Crystals of space group I422 selected by their formation energy

The aim is to find, among 11 crystals of space group I422, a crystal with a formation energy of -0.417 eV/atom, allowing 0.070 eV/atom. Calculations with PBE in Quantum ESPRESSO 7.5 are done for one candidate after another.

Earlier calculations give the volume per atom of each candidate, as listed in the following table.

```
candidate  volume per atom (Å³)
LiCr2InF8                  12.2
SrMgO4                     11.9
Zr4CoCu                    18.6
HgPdPb4                    27.0
In4NiAg                    21.0
Al4CuPt                    15.7
Zr4CoAg                    19.8
SrCaO4                     12.9
Zr4CoAu                    19.8
MnAl4Au                    16.4
ZnCdCu2F8                  12.0
```

Earlier results for crystals of space group I422 show that those with a larger volume per atom mostly have a higher formation energy. This trend guides the choice among the candidates.

1. For SrCaO4, the first candidate, the calculated formation energy is -1.756 eV/atom.
2. As the value is too low, the next candidate should have a larger volume per atom. For Zr4CoAg, with 19.8 Å³, the calculation gives -0.062 eV/atom.
3. Fitting a straight line to the last two results places the target at a volume per atom of about 18.4 Å³. Among those left, Zr4CoCu with 18.6 Å³ comes closest, and the calculation returns -0.179 eV/atom.
4. A straight line through the last two results puts the target at a volume per atom of about 16.2 Å³. Among the remaining candidates, MnAl4Au comes nearest, at 16.4 Å³, and it gives -0.161 eV/atom.
5. The value for MnAl4Au went away from the target rather than toward it. Clearly the volume per atom is not the whole story, and the search continues. Being above the target, this result leads us to Al4CuPt, which has a smaller volume per atom of 15.7 Å³. The calculation returns -0.446 eV/atom.

This crystal is therefore the one being looked for, and the search stops.